Which strain along [111] under uniaxial stress brings the volume per atom of Na2O (antifluorite) to 14.75 Å³, give or take 0.02 Å³? The answer comes from PBE calculations in VASP. At present, the runs are limited to -2.4, -1.2, 0, +1.2 and +2.4 %.

The search opens with a run at 0 %, which gives 14.59 Å³. So far the result is too low, and stretching a crystal usually gives it more volume. This points to +1.2 % as the next setting. It gives 14.67 Å³. The last two runs, joined by a straight line, point to about +2.4 %. The nearest setting available is +2.4 %, and it gives 14.75 Å³. With the target of 14.75 Å³ met within the tolerance, the search ends.